# Searching crystals that contain bismuth for a target refractive index

The task is to find, among 8 crystals that contain bismuth, a crystal with a refractive index of 2.434, within 0.020. Each candidate is calculated in turn with PBEsol in Quantum ESPRESSO 7.5. Earlier calculations give the minimum direct gap of each candidate, listed below.

```
candidate              minimum direct gap (eV)
NaBiF6 (Fm-3m)                           2.834
Cs2AgBiBr6 (Fm-3m)                       2.220
Cs2LiBiBr6 (Fm-3m)                       3.231
PbBiClO2 (Cmcm)                          1.945
Ca2BiI (P3m1)                            1.481
NbRuBi (half-Heusler)                    1.480
BiSbO4 (C2/c)                            2.751
AgBiO2 (P6_3/mmc)                        1.595
```

For crystals that contain bismuth, earlier results suggest a simple guide: a larger minimum direct gap usually comes with a lower refractive index.

The search begins with NbRuBi, which gives 4.998. That is too high, so the next candidate should have a larger minimum direct gap: NaBiF6, with 2.834 eV. It gives 1.377. That is too low, so the next candidate should have a smaller minimum direct gap: Cs2AgBiBr6, with 2.220 eV. It gives 2.343. The value falls short, so we look for a smaller minimum direct gap. PbBiClO2 has 1.945 eV and gives 2.447. With this result within the tolerance, we have found our crystal after four runs in total.